## Li2AlRh (F-43m): adjusting the strain along [110] under uniaxial stress to reach a given Fermi velocity

We want to know the strain along [110] under uniaxial stress for which the Fermi velocity of Li2AlRh (F-43m) comes to 8.071 ×10⁵ m/s within 0.020 ×10⁵ m/s. Calculations with r2SCAN, carried out in GPAW, will tell us. Keep in mind that runs are available only at 0, +1.2, +2.4 and +3.6 %, so the answer has to be one of these values.

A first run at 0 % gives a value of 8.275 ×10⁵ m/s. Since the first run already sat at an end of the range and came out too high, the search can only move the other way. +1.2 % gives 8.187 ×10⁵ m/s. A straight line through the last two runs reaches the target at about +2.8 %. The nearest available setting is +2.4 %, and it gives 8.074 ×10⁵ m/s. This result is within the tolerance, which completes the search.